The search for a given band gap among crystals that contain silicon

Among 13 crystals that contain silicon, one with a band gap of 5.163 eV within 0.200 eV is sought. Candidates are calculated one after the other with TASK using GPAW. The calculations were performed on crystal structures that had first been relaxed with r2SCAN. The table below gives the mean atomic mass of the candidates, known before the search begins.

```
candidate   structure  mean atomic mass (u)
Zn2SiGeSb4        I-4                 89.81
Mg3ZnSi2O8       R-3m                 23.03
Ti2SiGeO8         I-4                 27.04
Si7Sn           I-42m                 39.41
TiSiS4       I4_1/amd                 34.03
Si3Ge            P3m1                 39.22
YNbSi2O8        I-4m2                 30.50
SiGe2            P3m1                 57.78
Si2Ge4SnPb        I-4                 84.07
CaSiP2          I-42d                 32.53
SiGeO4           Cmmm                 27.45
Ca2SiGeN4         I-4                 29.61
Sc2Si2O7         C2/m                 23.46
```

Among crystals that contain silicon, a higher mean atomic mass has generally been found to accompany a smaller band gap in earlier results. The selection of candidates is guided accordingly.

The first candidate is CaSiP2, with a band gap of 2.173 eV. This value is too low, so a crystal with a lower mean atomic mass is considered next: Mg3ZnSi2O8, whose mean atomic mass is 23.03 u. It gives 5.819 eV. The straight line defined by the last two results reaches the target at a mean atomic mass of approximately 24.74 u. The next calculation is therefore made for Sc2Si2O7, whose mean atomic mass of 23.46 u is closest, and gives 5.722 eV. To lower the result, a candidate with a higher mean atomic mass is selected, namely Ca2SiGeN4 (29.61 u). It yields 5.280 eV. With this result, the crystal sought has been found, the target of 5.163 eV having been met after four runs.